# Biaxial strain in the (001) plane as a means of setting the mean nearest-neighbour distance of Ba2ScBiO6 (P4/mmm)

Using VASP 6.6.1 with PBEsol, we determine the biaxial strain in the (001) plane at which the mean nearest-neighbour distance of Ba2ScBiO6 (P4/mmm) comes to 2.253 Å, allowing a tolerance of 0.002 Å. Runs are limited to 0, +1.5, +3 and +4.5 %, and no intermediate settings are available.

The first run, at 0 %, gives 2.241 Å. Physically, stretching a crystal usually moves its atoms apart. As the value so far is too low, the next run was made with +1.5 %, which yields 2.253 Å. The deviation from the target is now within the tolerance. In all, two runs were made.